Adjusting biaxial strain in the (0001) plane to set the band gap of Sn2SeS3 (P3m1)

The question is at which biaxial strain in the (0001) plane the band gap of Sn2SeS3 (P3m1) equals 0.655 eV, to within 0.008 eV. It is answered by PBE+D3(BJ) calculations carried out in GPAW 26.7.0. Runs are available only at the following settings: -0.75, 0, +0.75 and +1.5 %.

Run 1, at 0 %: 0.558 eV. Since the value falls short of the target and a single point gives no slope, a run at +0.75 % follows. Result: 0.623 eV. The last step went in the right direction but not far enough. The next run is at +1.5 %, further on, and gives 0.656 eV. This value lies within the tolerance around the target of 0.655 eV, so the search stops here.